# Selecting from crystals that contain aluminium by minimum direct gap

Which of 17 crystals that contain aluminium has a minimum direct gap of 2.14 eV, within 0.10 eV? The minimum direct gap is calculated with revTPSS in VASP, one candidate at a time.

The mean atomic mass is already known for every candidate:

| candidate | mean atomic mass (u) |
|---|---|
| Sr2NbAlO6 (Fm-3m) | 39.1 |
| AlAgS2 (I-42d) | 49.7 |
| BaZrAl2O6 (I-42m) | 37.9 |
| AlBP2 (R3m) | 24.9 |
| Al2O3 (R3m) | 20.4 |
| Sr2TaAlO6 (Fm-3m) | 47.9 |
| Al3Ga2As3P2 (Imm2) | 50.7 |
| ScAl2N3 (P3m1) | 23.5 |
| AlIn4P5 (I-4m2) | 64.1 |
| Al3In2As3P2 (Imm2) | 59.7 |
| SrZrAl2O6 (P4/mmm) | 32.9 |
| Ga3AlAs4 (P-43m) | 67.0 |
| BaHfAl2O6 (I-42m) | 46.6 |
| BaHfAl2O6 (P4/mmm) | 46.6 |
| AlIn2SbAs2 (Imm2) | 88.0 |
| LuYAl2O6 (Fm-3m) | 41.4 |
| InAlSb2 (P3m1) | 96.3 |

For crystals that contain aluminium, earlier results show that the minimum direct gap is mostly smaller where the mean atomic mass is higher. This helps in choosing which candidate to try.

The first candidate is Sr2TaAlO6. Its minimum direct gap comes out as 3.65 eV. Too high. The search moves to a higher mean atomic mass and takes Ga3AlAs4 (67.0 u). Its result is 0.98 eV. The last two results, on a straight line, point to a mean atomic mass of about 58.7 u. Among those left, Al3In2As3P2 is closest with 59.7 u. Its result is 1.41 eV. Since the value is too low, AlAgS2 is chosen next for its lower mean atomic mass, 49.7 u. It gives 2.08 eV. This crystal meets the target, which ends the search after four runs.